Among 11 crystals of space group Cm, a crystal with a shear modulus of 42.4 GPa within 1.0 GPa is sought. The candidates are calculated one after another with PBEsol in VASP 6.6.1. Earlier calculations provide the volume per atom for each candidate, as summarized below.

| candidate | volume per atom (Å³) |
|---|---|
| Cd4Se3S | 27.4 |
| Mg6BiSb3 | 26.2 |
| MgZnO2 | 11.9 |
| MgCd3Te4 | 34.0 |
| Na2CdSnSe3S | 29.2 |
| CaMg2CdSe4 | 28.6 |
| CaMg2CdO4 | 14.3 |
| Al6AsP5 | 20.9 |
| Al2Se2S | 23.4 |
| Zn3CdS4 | 20.6 |
| CaMg2CdS4 | 24.9 |

The choice of candidates was guided by earlier results for crystals of space group Cm, according to which those with a larger volume per atom mostly show a lower shear modulus.

The first crystal examined is Al2Se2S, and its shear modulus is 20.1 GPa.

The result lies below the target. Accordingly, MgZnO2, whose volume per atom of 11.9 Å³ is smaller, is calculated next and gives 42.8 GPa.

This crystal meets the target within the tolerance and is thus the one being looked for.